## Search for a target formation energy among crystals of three elements

Among 12 crystals of three elements, the one with a formation energy of −0.855 eV/atom, within 0.070 eV/atom, is sought. Candidates are calculated one after another with PBE+U, using VASP.

The candidates and their volumes per atom, taken from earlier calculations, are as follows.

| candidate | structure | volume per atom (Å³) |
|---|---|---|
| Fe2BO4 | Pnma | 10.3 |
| Ti2MnO5 | Cmcm | 12.2 |
| GdPtGe2 | Immm | 20.0 |
| GdAu4Ge2 | P4_2/mmc | 19.9 |
| CoAg5O4 | Pmn2_1 | 15.6 |
| CrMoO5 | P4/n | 12.7 |
| Rb6MnO4 | P6_3mc | 23.1 |
| FeAuF4 | I4/mcm | 12.5 |
| Eu4PdGe12 | I4/mmm | 21.2 |
| GdPdSn | Pnma | 22.9 |
| GdOs4Sn6 | I-42m | 21.9 |
| K2CrO3 | Cmce | 18.0 |

For crystals of three elements, a larger volume per atom has in earlier results usually been accompanied by a higher formation energy. The next candidate was selected accordingly.

The search begins with Fe2BO4, which gives −2.078 eV/atom.

The result lies below the target, so K2CrO3, whose volume per atom is larger at 18.0 Å³, is calculated next. It yields −2.000 eV/atom.

The value falls short of the target. The next candidate therefore has a larger volume per atom: GdPdSn, at 22.9 Å³, which gives −0.887 eV/atom.

As the result lies within the tolerance, the search ended with this crystal.